In this exercise, the pressure is varied until the density of Co2Pd2IrSi5 (P4mm) lies within 0.02 g/cm³ of 9.24 g/cm³. The density is calculated with PBEsol in Quantum ESPRESSO. Keep in mind that calculations are possible at 0, 3, 6 and 9 GPa only.

Starting at 0 GPa, the result is 8.95 g/cm³. So far the result is too low, and it is known that pressure raises the density. The search therefore continues with 3 GPa and obtains 9.07 g/cm³. A straight line through the last two runs reaches the target at about 7.2 GPa. The nearest available setting is 6 GPa, which gives 9.19 g/cm³. Right direction, but not far enough yet. A run at 9 GPa gives 9.31 g/cm³. Since 9.24 g/cm³ lies between the results for the adjacent settings 6 GPa and 9 GPa, and neither is within the tolerance, no available setting fits. The best we can report is 6 GPa, giving 9.19 g/cm³. Linear interpolation between the two suggests about 7.3 GPa.